Below, 12 crystals of three elements are examined one at a time until one has a transverse speed of sound within 0.1 km/s of 1.2 km/s. Each transverse speed of sound is calculated with PET-OMat-S in UPET 0.3.1. The table below lists the volume per atom of each candidate, taken from earlier calculations.

```json
[
  {"candidate": "Co5Ag6Ir", "structure": "P3m1", "volume per atom (Å³)": 14.717},
  {"candidate": "Ta5W2C7", "structure": "R-3m", "volume per atom (Å³)": 11.020},
  {"candidate": "ZnHg2Te3", "structure": "C2", "volume per atom (Å³)": 31.770},
  {"candidate": "BaCu2S3", "structure": "Cmcm", "volume per atom (Å³)": 20.962},
  {"candidate": "Re2SiGe", "structure": "P2_1", "volume per atom (Å³)": 14.505},
  {"candidate": "HfNb2O6", "structure": "P4_2/mnm", "volume per atom (Å³)": 12.483},
  {"candidate": "AlNiCu2", "structure": "R-3m", "volume per atom (Å³)": 12.307},
  {"candidate": "In4As3P", "structure": "P3m1", "volume per atom (Å³)": 28.853},
  {"candidate": "In8P3N5", "structure": "P3m1", "volume per atom (Å³)": 19.565},
  {"candidate": "VSbC2", "structure": "P6_3mc", "volume per atom (Å³)": 14.319},
  {"candidate": "NiCuSi", "structure": "half-Heusler", "volume per atom (Å³)": 13.345},
  {"candidate": "Ti3NbN4", "structure": "Pm-3m", "volume per atom (Å³)": 10.030}
]
```

Among crystals of three elements, a larger volume per atom has mostly gone with a lower transverse speed of sound in earlier results. We use this to pick the next candidate.

The search begins with In8P3N5, and the result is 2.5 km/s. The result lies above the target, so the search moves to a larger volume per atom. In4As3P, at 28.853 Å³, gives 2.3 km/s. The value is too high, which points to a larger volume per atom. The next choice, ZnHg2Te3 at 31.770 Å³, yields 1.2 km/s. The search therefore ends with this crystal.